The aim is to find the strain along [0001] under uniaxial stress at which Zn4CdSe4S (R3m) has a transverse strain of -0.39 %, to within 0.05 %. Each trial setting is calculated with PBE using SIESTA 5.4.2. Runs are available at -1.5, -0.75, +0.75 and +1.5 % and at no other settings.

Starting at +0.75 %, we get a result of -0.18 %.

The value obtained so far is too high. Since a crystal that is stretched in one direction usually shrinks across it, the next run uses +1.5 %, which gives -0.37 %.

That is within the tolerance, and the search stops here, after two runs in total.